Candidates among films that contain scandium with a prescribed band gap

Sought: a crystal among 8 films that contain scandium whose band gap is 0.309 eV, within 0.070 eV. The band gap is obtained with PBEsol in VASP 6.6.1, for one candidate at a time.

For each candidate, the mean nearest-neighbour distance had already been calculated. These values are collected in the table below.

```
candidate          crystal structure                    film  mean nearest-neighbour distance (Å)
ScIn2Se3(001)                      –  8 Å, In at the surface                                2.734
Sc3Al2N5(100)                   C2/m                  17.7 Å                                2.032
ScInS2(11-20)                      –   7 Å, S at the surface                                2.511
MgSc(110)                  CsCl type                  10.1 Å                                3.071
Sc2BiSeBrO3(101)                   –  7 Å, Se at the surface                                2.134
ScNbC2(11-20)                   R-3m                   4.8 Å                                2.159
Sc2InN3(001)                    Immm                   4.8 Å                                2.230
ScAl3In2N6(10-10)               P31m                  14.8 Å                                1.926
```

A trend known from earlier results for films that contain scandium was used: a larger mean nearest-neighbour distance mostly goes with a smaller band gap.

First, ScNbC2(11-20) is calculated, giving a band gap of 0.000 eV.

The last value lies below the target. Moving to a smaller mean nearest-neighbour distance, Sc3Al2N5(100) (2.032 Å) is calculated, and 0.327 eV is obtained.

The target of 0.309 eV is matched within the tolerance by this crystal, and the search was closed after two runs.